The task: among 12 crystals that contain oxygen, find one with a Debye temperature of 669.2 K, within 20.0 K. Each candidate takes a PBEsol calculation in VASP, run one after another.

The table below lists the volume per atom of every candidate, taken from earlier calculations.

<table>
<tr><th>candidate</th><th>volume per atom (Å³)</th></tr>
<tr><td>TiCO4 (F-43m)</td><td>16.3</td></tr>
<tr><td>ZrHfTiSiO8 (P2)</td><td>11.9</td></tr>
<tr><td>AlGa3O6 (R3)</td><td>9.4</td></tr>
<tr><td>Mg2SiSnO6 (R3)</td><td>9.8</td></tr>
<tr><td>RbClO3 (R3m)</td><td>17.3</td></tr>
<tr><td>MgFe3O4 (Pm-3m)</td><td>9.6</td></tr>
<tr><td>BiPO4 (I4_1/a)</td><td>11.7</td></tr>
<tr><td>Sc2SiGeO7 (Cm)</td><td>11.9</td></tr>
<tr><td>HfZn2GeO6 (R3)</td><td>10.5</td></tr>
<tr><td>Rb2K2Br2O (I4/mmm)</td><td>32.5</td></tr>
<tr><td>Na3InCo2O6 (C2/m)</td><td>10.4</td></tr>
<tr><td>InHO2 (Pmn2_1)</td><td>9.9</td></tr>
</table>

For crystals that contain oxygen, earlier results suggest that the Debye temperature is mostly lower when the volume per atom is larger. We let this guide the search.

We start with InHO2. Its Debye temperature comes out as 507.1 K.

Too low. We pick a crystal with a smaller volume per atom, AlGa3O6 (9.4 Å³), and get 670.5 K.

That matches 669.2 K closely enough, and we have found our crystal.